### Finding the pressure that gives GaInSb2 (P3m1) the wanted lattice parameter a

The aim of this search is the pressure that brings the lattice parameter a of GaInSb2 (P3m1) to 4.35 Å within 0.01 Å. All runs use PET-OMAD-S in UPET. For this question I am limited to the settings 0, 1.5, 3, 4.5 and 6 GPa, and I cannot place runs between them.

I started at 4.5 GPa, which gives 4.31 Å.

The value so far was too low. Since pressure usually shortens the lattice parameters, I moved to 1.5 GPa, on the side this points to, and obtained 4.39 Å.

Fitting a line to the last two runs puts the target at about 3.0 GPa, so I went to 3 GPa as the nearest setting. It gives 4.35 Å.

With that, the target of 4.35 Å is met within the tolerance, after three runs in total.